Finding the right share of Te replaced by Se for the lattice parameter a of Ag2As2Te3S3 (Cm)

Our aim was to tune the share of Te replaced by Se until the lattice parameter a of Ag2As2Te3S3 (Cm) came within 0.0300 Å of 11.1195 Å. All runs were done in the unnamed plane-wave code with LDA. Only the settings 0, 33.3, 66.7 and 100 % were possible for the runs.

We started at 100 % and got 10.8947 Å. The value from the first run, at the extreme setting, was too low. With only one direction left to go, we moved on to 66.7 %. This run gave 11.0416 Å. Since the last step helped but did not reach the target, we continued to 0 %, which gives 11.4023 Å. With the target between the values at 0 % and 66.7 %, the obvious next step is 33.3 %, which lies in between: 11.1239 Å. We stopped here, since this result is within the tolerance. In total the search took four runs. Between the runs we made, exactly 11.1195 Å should be reached near 35.1 %.